Screening crystals that contain tin by maximum zone-centre phonon frequency without LO shift

Which of 9 crystals that contain tin had a maximum zone-centre phonon frequency without LO shift of 403 cm⁻¹, within 20 cm⁻¹? We calculated one candidate after another with SevenNet-0 in SevenNet.

Values of mean nearest-neighbour distance for all candidates were already available from earlier calculations:

<table>
<tr><th>candidate</th><th>mean nearest-neighbour distance (Å)</th></tr>
<tr><td>Si3GeSn6 (Cm)</td><td>2.5881</td></tr>
<tr><td>Cu2AuPd6Sn3 (Pmmm)</td><td>2.7711</td></tr>
<tr><td>ZnSnTeSe (R3m)</td><td>2.7288</td></tr>
<tr><td>Rb2Sn2O3 (R-3m)</td><td>2.3814</td></tr>
<tr><td>SrZrSnPbO6 (F-43m)</td><td>2.2408</td></tr>
<tr><td>GaFe6Sn (P4/mmm)</td><td>2.5687</td></tr>
<tr><td>ZrNiSn (P-62m)</td><td>2.6985</td></tr>
<tr><td>Si6GeSn (P-42m)</td><td>2.4042</td></tr>
<tr><td>Ba3Ti2SnO9 (Pmm2)</td><td>2.1341</td></tr>
</table>

We relied on a trend seen earlier for crystals that contain tin, where those with a larger mean nearest-neighbour distance mostly had a lower maximum zone-centre phonon frequency without LO shift. The first candidate was ZrNiSn, with a maximum zone-centre phonon frequency without LO shift of 195 cm⁻¹. Too low: the next choice was Si3GeSn6, whose mean nearest-neighbour distance was smaller at 2.5881 Å. The result was 403 cm⁻¹. With this result the crystal was identified, and the search was complete.